### Finding the biaxial strain in the (001) plane at which AlInAs2 (P-4m2) reaches a target minimum direct gap

We want a minimum direct gap of 0.706 eV for AlInAs2 (P-4m2), within 0.006 eV. The setting to change is the biaxial strain in the (001) plane. All runs are G0W0@LDA calculations in ABINIT. Before these calculations, all structures had been relaxed with PBE. We can only run the calculation at -1, 0, +1 and +2 %. No other settings are available.

At 0 %, the first run gives 0.793 eV.

This is too high. One run does not show which way to go, so we try -1 %. It gives 0.832 eV.

By a straight line through the last two runs, the target lies near +2.2 %. The nearest setting is +2 %. It yields 0.704 eV.

The result lies within the tolerance of the target value. We stop.